We ask at which pressure the density of SiGe5 (I-4m2) reaches 4.95 g/cm³, within 0.01 g/cm³, and answer this with calculations using rev-vdW-DF2 in VASP 6.6.1. Only the settings 0, 1.5, 3 and 4.5 GPa enter the calculations, so the answer must come from among them.

The first run, at 0 GPa, gives 4.76 g/cm³. The search now has a value that is too low. Because pressure raises the density, it turns to 1.5 GPa, and this run produces 4.86 g/cm³. Drawing a straight line through the two latest results puts the target near 2.8 GPa. At 3 GPa, the closest setting on offer, the result is 4.95 g/cm³. This is within the tolerance of the target value, so the search ends.